The task is to determine the biaxial strain in the (010) plane that brings the strain normal to the plane of Cd3Te2Se (Imm2) to −0.763 % within 0.200 %. All runs use WC in SIESTA 5.4.2. Runs are available only at the following settings: -1.5, -0.75, +0.75 and +1.5 %.

Run 1 at −1.5 %: 1.626 %.
Status: too high. Because a crystal that is stretched in a plane usually gets thinner across it, the search moves to +0.75 %, which yields −0.810 %.
This satisfies the tolerance, so no further runs are needed. Total: two runs.
Interpolation between the runs puts exactly −0.763 % at about +0.707 %.